Setting the band gap of MgTe3 (P-42_1m) through the biaxial strain in the (001) plane

For MgTe3 (P-42_1m), I look for the biaxial strain in the (001) plane at which the band gap comes to 0.413 eV, within 0.007 eV, using PBEsol in GPAW. Keep in mind that the setup allows -3, -2, -1 and 0 % and nothing else.

The first run, at 0 %, gives 0.441 eV. The first run was made at an extreme of the available settings, and the value obtained was too high. Only the settings on one side therefore remain, and −2 % is taken next. It gives 0.370 eV.

The linear estimate from the last two runs puts the target at about −0.8 %. At −1 %, the closest setting I can use, the value is 0.416 eV. This lies within the tolerance, so I stop the search.